### Reaching a target band gap in B2SbN (single layer) by adjusting the biaxial strain in its plane

The target is a band gap of 1.597 eV for B2SbN (single layer), with a tolerance of 0.006 eV. Runs with PBE0@PBE in GPAW are made at different values of the biaxial strain in its plane until it is met. The atomic positions and cell shapes had been optimised with r2SCAN in advance. The accessible settings are limited to 0, +0.75, +1.5 and +2.25 %.

The search begins at 0 %, which yields 1.544 eV. The opening run, at an outermost setting, returned a value below the target. All remaining candidates lie on one side of it. The search continues with +0.75 %, which gives 1.595 eV. This result is within the tolerance. No further run is needed.